At which strain along [001] under uniaxial stress does the volume per atom of Li2Se (antifluorite) come to 17.884 Å³, within 0.020 Å³? This is determined from PBEsol calculations carried out in GPAW. Runs can be performed at -1.6, -0.8, 0, +0.8 and +1.6 % and at no other settings.

A first calculation at -1.6 % gives 17.642 Å³. The current value is too low. It is known that stretching a crystal usually gives it more volume. The search therefore moves to -0.8 %, which yields 17.721 Å³. A straight line through the last two runs reaches the target at about +0.85 %. The nearest available setting, +0.8 %, gives 17.879 Å³. This value meets the target of 17.884 Å³ within the tolerance, and no further run is needed.